Goal: a longitudinal speed of sound of 10.5 km/s, within 0.2 km/s, among 13 crystals that contain germanium. Candidates are calculated singly with MACE-MPA-0 in MACE.

Before the search, the mean nearest-neighbour distance of each candidate is known from previous calculations, as listed below.

\begin{tabular}{lr}
\hline
candidate & mean nearest-neighbour distance (Å) \\
\hline
CsGeBr3 (cubic perovskite) & 3.0493 \\
Si13Ge (Cm) & 2.3687 \\
Hf3Ge3N8 (R-3m) & 1.9905 \\
Si4GeC5 (I-4) & 1.9090 \\
Cd4SiGeSn2O12 (R-3) & 1.9686 \\
Sr2OsGeO6 (Fm-3m) & 2.1012 \\
Ni3Pt5Si8Ge8 (I4/mmm) & 2.4546 \\
ZrTi2MoGe4 (C2/m) & 2.5795 \\
In2CdGeSb4 (I-42m) & 2.7508 \\
MgIn2GeO6 (P-6m2) & 1.9892 \\
CuGeAsS (R3m) & 2.3111 \\
In2CdGeP4 (I-42m) & 2.4466 \\
Ti2SiGe (P2\_1/c) & 2.4912 \\
\hline
\end{tabular}

Among crystals that contain germanium, a larger mean nearest-neighbour distance mostly goes with a lower longitudinal speed of sound, as earlier results show. The search uses this to pick candidates.

First comes MgIn2GeO6, whose longitudinal speed of sound is 6.0 km/s. The value falls short of the target. A crystal with a smaller mean nearest-neighbour distance is next, Si4GeC5 with 1.9090 Å, and it gives 10.4 km/s. This crystal is the one sought, and the search ends.